# Matching a required band gap within crystals that contain potassium

Candidates: 8 crystals that contain potassium. The band gap of each is calculated in turn with WC in Elk until one reaches 1.59 eV within 0.08 eV. The geometries used here come from an earlier relaxation with PBE. Each candidate's mean atomic mass is available in advance, as listed:

```
candidate,structure,mean atomic mass (u)
KCaF3,cubic perovskite,27
K2Ca2AsP,P4mm,44
K2Ca2BiAs,P4mm,74
K3SI,R3,55
K2Ca2SbAs,P4mm,59
KTaO3,Amm2,54
KCdF3,cubic perovskite,42
KBiO2,R-3m,70
```

Among crystals that contain potassium, mean atomic mass and band gap mostly move in opposite directions in earlier results: a higher mean atomic mass goes with a smaller band gap. The search uses this.

KCdF3 is calculated first. Its band gap is 2.97 eV. The last value is too high. Moving to a higher mean atomic mass, the next candidate is K3SI, with 55 u. It gives 1.83 eV. By a linear estimate from the last two results, the target lies at a mean atomic mass near 58 u. K2Ca2SbAs, at 59 u, is the closest remaining candidate and gives 1.33 eV. The mean atomic mass window set by the results and the search rule, 55 u to 59 u, contains no untried candidate, so the search ends without a match. The closest result was for K3SI, which gave 1.83 eV.